Target: a transverse strain of -0.3 % for ScTaSi2O8 (I-4m2), give or take 0.1 %. The setting to find is the strain along [001] under uniaxial stress. Calculations are done with PBE in CP2K 2026.2. The available settings are -2, -1, +1 and +2 %. There are no runs at any other setting.

First run, at -2 %: 0.6 %.

We know that a crystal that is stretched in one direction usually shrinks across it. With the current value too high, that points to +1 %, and the run there gives -0.3 %. That is close enough to -0.3 %, within the tolerance, so the search ends after two runs.